Here the search runs over 10 crystals of space group R-3, seeking a volume per atom of 10.30 Å³ within 0.50 Å³. We compute one candidate at a time, with LDA in the unnamed code. The candidates and their known mean atomic masses are as follows.

```
candidate	mean atomic mass (u)
ScGaO3	33
ScAlO3	24
TeSO6	32
ScInO3	42
PdPt3Te8	143
Cr2Se3	68
YScO3	36
Cr2S3	40
CdTiO3	42
Cr2Te3	97
```

We choose with a rule drawn from earlier results for crystals of space group R-3: a higher mean atomic mass mostly means a larger volume per atom.

1. We calculate TeSO6 first and obtain 9.27 Å³.
2. That is too low, so next we take a crystal with a higher mean atomic mass: Cr2S3, whose mean atomic mass is 40 u. It gives 14.83 Å³.
3. From a straight line through the last two results, the target should lie at a mean atomic mass of about 33 u. Among the remaining crystals, ScGaO3 is closest with 33 u. Its result is 10.29 Å³.

So this crystal is the answer, matching 10.30 Å³ closely enough.